### Locating the pressure at which ZrTa2N3 (C2/m) reaches the wanted lattice parameter a

At which pressure does the lattice parameter a of ZrTa2N3 (C2/m) come to 13.75 Å, within 0.01 Å? We answer this with PBE runs in VASP. The setup allows runs at 0, 2.5, 5 and 10 GPa and at no other settings.

The run at 0 GPa gives 13.79 Å. The value so far is too high. Since pressure usually shortens the lattice parameters, the next run moves to 5 GPa, which gives 13.71 Å. From the last two runs a straight line gives roughly 2.5 GPa. We take 2.5 GPa as the nearest setting. Result: 13.75 Å. That is within the tolerance. The search takes three runs in total.